Finding the biaxial strain in the (0001) plane that gives CdHgTeS (P3m1) its target density

We look for the biaxial strain in the (0001) plane that gives CdHgTeS (P3m1) a density of 6.806 g/cm³, to within 0.010 g/cm³, using Stillinger-Weber in LAMMPS. We can run the calculations only at -0.8, 0, +0.8 and +1.6 %.

At 0 % the calculation returns 6.740 g/cm³. We know that stretching a crystal usually lowers its density. With the value too low, the next setting is -0.8 %, and it returns 6.805 g/cm³. The result falls within the tolerance, and the search ends.